# Dependence of the in-plane stress of TiNbVMoSi4 (Pmm2) on biaxial strain in the (010) plane

The question is at which biaxial strain in the (010) plane the in-plane stress of TiNbVMoSi4 (Pmm2) reaches −6.354 GPa, within 0.500 GPa. Calculations with LDA in SIESTA answer it. Calculations are available only at -2.4, -1.2, +1.2 and +2.4 %, so the answer must be chosen from these settings.

In the first run, at −1.2 %, the value obtained is −2.853 GPa. Because more stretching needs more tensile stress, a value that is too high calls for a move to −2.4 %. That setting gives −6.334 GPa. With this result inside the tolerance, the search stops.